Calculations with MACE-MPA-0+D3(BJ), run in MACE 0.3.16, are used to find the biaxial strain in the (001) plane that gives SiGe5N8 (I-4) a volume per atom of 11.51 Å³ within 0.03 Å³. Runs can be carried out at the following settings only: -3, -1.5, 0, +1.5 and +3 %.

The search begins at 0 %, with a result of 11.22 Å³.

It is known that stretching a crystal usually gives it more volume. With the current value too low, this points to +3 % as the next setting, which gives 11.53 Å³. Since this is within the tolerance, the search is closed, having taken two runs in total.